Which of 14 crystals of space group P3m1 has an electronic permittivity of 3.21, within 0.30? The electronic permittivity is calculated for one candidate at a time with PBEsol in VASP.

The band gap of each candidate is known from earlier calculations and is listed below.

| candidate | band gap (eV) |
|---|---|
| Al2CS | 1.6 |
| Mg3AsP | 1.0 |
| MgPbTeSe | 0.9 |
| AlB5N6 | 3.0 |
| Mg4SiGeO8 | 3.9 |
| CaZnTeSe | 1.4 |
| ZnSiCS | 1.3 |
| B3SbAs2 | 0.6 |
| YAl3N4 | 2.3 |
| CaMgTe2 | 2.3 |
| Si3SnC4 | 1.0 |
| B3AsP2 | 0.9 |
| ScAgS2 | 1.3 |
| Ti3SnO8 | 3.5 |

In earlier results for crystals of space group P3m1, the band gap and the electronic permittivity mostly move in opposite directions, so that a larger band gap tends to accompany a lower electronic permittivity. This informs the choice of candidate.

The search starts with MgPbTeSe, and the result is 7.92.

The result is too high, so a crystal with a larger band gap is taken next: AlB5N6, with a band gap of 3.0 eV. It gives 4.85.

Since the value exceeds the target, the next candidate has a larger band gap. This is Mg4SiGeO8 (3.9 eV), which yields 3.01.

After three runs, Mg4SiGeO8 is found to meet the target of 3.21, with 3.01.